**Density of states near the Fermi level of AlFe3 (Cu3Au type) as a function of thickness of a film with (111) faces**

This search looks for the thickness of a film with (111) faces that gives AlFe3 (Cu3Au type) a density of states near the Fermi level of 0.84 states/eV per atom, with a tolerance of 0.01 states/eV per atom. All runs use LDA in CP2K. Structures used here come from an earlier relaxation with PBEsol. Runs are available only at 4.2, 6.2, 8.3 and 10.4 Å.

The first run, at 6.2 Å, gives 1.07 states/eV per atom. The value is above the target. To find the direction, a second run is made at 8.3 Å, giving 0.88 states/eV per atom. The change was in the right direction but too small. Going further, to 10.4 Å, gives 0.84 states/eV per atom. This lies within the tolerance of the target, so the search ends.